The search looks for the biaxial strain in the (010) plane that brings the minimum direct gap of Ga2O3 (C2/m) to 3.536 eV within 0.008 eV, using HSE06@PBE calculations in GPAW. All calculations use structures relaxed earlier with PBE. Each run must use one of the following settings: 0, +0.5, +1 and +1.5 %.

The search starts at +0.5 % with a result of 3.638 eV. This is too high, and one run does not show which way to go, so a second run is made at +1 %. It gives 3.587 eV. Drawing a straight line through the last two runs puts the target at about +1.50 %. The run at +1.5 %, nearest to it, gives 3.532 eV. The result lies within the tolerance of the target, and the search stops after three runs.